At which pressure does the maximum zone-centre phonon frequency without LO shift of CrSi2 (P6_222) reach 493.77 cm⁻¹, within 0.80 cm⁻¹? We answer this with PBEsol calculations in Quantum ESPRESSO. We can only run the calculation at 0, 1.5, 3 and 4.5 GPa. No other settings are available.

We start at 4.5 GPa. The result is 498.34 cm⁻¹. We started at an extreme setting. The value there is too high. This leaves settings on one side only. Next comes 1.5 GPa, with a result of 488.51 cm⁻¹. A straight line through the last two runs reaches the target at about 3.1 GPa. The nearest available setting is 3 GPa. It gives 493.23 cm⁻¹. That is within the tolerance, so the search stops here.

All runs described above are listed here in order.

| pressure (GPa) | max. phonon at Γ, no LO shift (cm⁻¹) |
|---|---|
| 4.5 | 498.34 |
| 1.5 | 488.51 |
| 3 | 493.23 |